For AlGaO3 (R3c), I need the biaxial strain in the (0001) plane that brings the volume per atom to 9.45 Å³, within 0.02 Å³. The runs use PBE in VASP 6.6.1. Only -1.6, -0.8, 0, +0.8 and +1.6 % can be computed, so I stay with those.

The first run, at -0.8 %, gives 9.28 Å³. The value so far is too low. Since stretching a crystal usually gives it more volume, I moved to +0.8 %, which gave 9.49 Å³. The target lies between the results at -0.8 % and +0.8 %, so I try 0 %. It gives 9.39 Å³. The results for 0 % and +0.8 % lie on either side of 9.45 Å³, and these two settings are neighbours. Both are outside the tolerance, so the search stops here. +0.8 % comes closest, with 9.49 Å³. A linear estimate gives +0.48 % for the target.